### Matching a given density among crystals that contain nitrogen

This section searches 10 crystals that contain nitrogen for one whose density is 6.63 g/cm³, within 0.20 g/cm³. Each candidate is calculated separately with LDA in SIESTA. The following table gives the known mean atomic mass of every candidate.

```
candidate             mean atomic mass (u)
AlGaIn2N4 (Pm)                          48
V6SbN2 (P312)                           51
ZrHf2Ti2N5 (Imm2)                       61
YSc2AlN4 (P1)                           33
Hf2Ti2NbN5 (Cm)                         62
LiCdN (half-Heusler)                    44
Al2B2AsN3 (Cm)                          24
ScB3N4 (C2/m)                           17
BiSbAsN (R3m)                          105
GaInN2 (Pmn2_1)                         53
```

Earlier results for crystals that contain nitrogen show that a higher mean atomic mass mostly goes with a higher density. This tendency guided the choice of candidates. Starting with AlGaIn2N4, the calculated value is 6.20 g/cm³. The value falls short of the target. The next candidate therefore has a higher mean atomic mass: GaInN2, at 53 u, which gives 6.74 g/cm³. As the result lies within the tolerance, the search ended with this crystal.